Using rigid-ion Morse in LAMMPS, we look for a crystal with a density of 5.7 g/cm³, within 0.1 g/cm³, among 16 crystals that contain silicon. The candidates are calculated one by one. We already know the mean atomic mass of all candidates. They are listed below.

```
candidate    structure  mean atomic mass (u)
SnSiO4         P-42_1m                    35
Ca2SiO4         P2_1/c                    25
Si3GeO8           Cmmm                    24
SnSiO4        I4_1/amd                    35
Mg3ZnSi4O12         C2                    22
Mg2SiSnO6           Cc                    29
ZrTiSiSnO8         P-1                    34
Mg3SiO5            R3m                    20
TiSi3O8           Immm                    22
ZrSi2GeO8          I-4                    29
ScAlSi2O7           C2                    22
TiSi2SnO8        I-4m2                    29
Si2GeO6           C2/c                    25
Ti2SiGeO8         Imm2                    27
Si3GeO8           Imm2                    24
SiGeSn2O8         Cmmm                    39
```

Earlier results tell us something useful here: among crystals that contain silicon, the density is mostly higher when the mean atomic mass is higher. The choice of candidates follows this trend. For ZrTiSiSnO8, our first candidate, the calculation gives 5.3 g/cm³. The value is too low, so we choose SnSiO4 (P-42_1m), which has a higher mean atomic mass of 35 u. The calculation gives 5.8 g/cm³. That meets the target of 5.7 g/cm³ within the tolerance, so this is the crystal we wanted.